Among 14 crystals of space group P6_3mc, we look for one with a longitudinal speed of sound of 5.2 km/s within 0.1 km/s, calculating candidates one at a time with PBEsol in the unnamed plane-wave code. Each candidate's mean atomic mass, already known, is listed in the table.

```
candidate,mean atomic mass (u)
ScCdGe,76.67
CaInAsO,61.45
ZrTiRe4,147.32
HgZnTe2,130.29
WSiC2,58.99
YScCO,40.47
TiMoSiC,45.98
HfNiGe,103.27
Mg2Pt3O8,58.60
Ga2InP3,57.86
YGaCO,46.66
GeSn2C,80.52
TiAlMoC,45.70
NbNiGe,74.74
```

Earlier results for crystals of space group P6_3mc show that those with a higher mean atomic mass mostly have a lower longitudinal speed of sound, which guides the choice.

1. We start with ScCdGe, whose longitudinal speed of sound comes out as 4.3 km/s.
2. Being too low, the result calls for a lower mean atomic mass. Ga2InP3, with 57.86 u, gives 5.5 km/s.
3. A straight line through the last two results puts the target at a mean atomic mass of about 62.56 u. Of those left, CaInAsO (61.45 u) comes nearest and gives 4.5 km/s.
4. Too low. The next candidate has a lower mean atomic mass: Mg2Pt3O8, at 58.60 u, gives 5.0 km/s.

The search stopped without a match. A mean atomic mass between 57.86 u and 58.60 u would be expected from the results and the guiding rule, but no candidate left to try falls in that range. The value closest to it was 5.0 km/s, obtained for Mg2Pt3O8.